The task is to find which of 12 crystals of space group C2 that contain selenium has a density of 5.76 g/cm³, within 0.08 g/cm³. The density is calculated for one candidate at a time, with PET-OMat-S in UPET 0.3.1. Each candidate's mean atomic mass is known already. These values are listed below.

```
candidate,mean atomic mass (u)
BaNaAgSnSe4,87.8
Mg2Cd2Te3Se,91.9
Al2Cu2Se3S,56.3
Al3InAg4Se8,78.7
Cd2CuAg3Sn2Se8,92.6
In2Cu2Se3S,78.2
Cd4Hg2Te4SeS,122.7
Ti3Se2O4,40.6
Ge4Se5S3,65.1
Ga4FeAgSe8,76.7
GaIn3Hg2Se8,103.4
Ga2Cu2Se3S,66.9
```

To decide which candidate to try, we rely on earlier results for crystals of space group C2 that contain selenium, in which those with a higher mean atomic mass mostly also have a higher density.

The search starts with Ga4FeAgSe8, for which the result is 5.03 g/cm³. The result is too low, so we pick Cd2CuAg3Sn2Se8, which has a higher mean atomic mass of 92.6 u. Its calculation gives 5.50 g/cm³. Drawing a straight line through the last two results, we expect the target near a mean atomic mass of 101.4 u. The closest remaining candidate is GaIn3Hg2Se8 (103.4 u), which yields 5.74 g/cm³. This crystal satisfies the target of 5.76 g/cm³, which ends the search.